Strain along [0001] under uniaxial stress required for a given mean nearest-neighbour distance of Ga2SbAs (R3m)

For Ga2SbAs (R3m), the strain along [0001] under uniaxial stress is varied until the calculated mean nearest-neighbour distance equals 2.506 Å within 0.001 Å. All runs use PET-MAD-S 1.6 in UPET 0.3.1. Only the following settings can be evaluated: -1.5, -1, -0.5 and 0 %.

At 0 %, the initial run gives 2.509 Å. The value so far is too high. Since stretching a crystal usually moves its atoms apart, the next run uses −0.5 %, which gives 2.506 Å. This meets the tolerance, and the search is complete after two runs.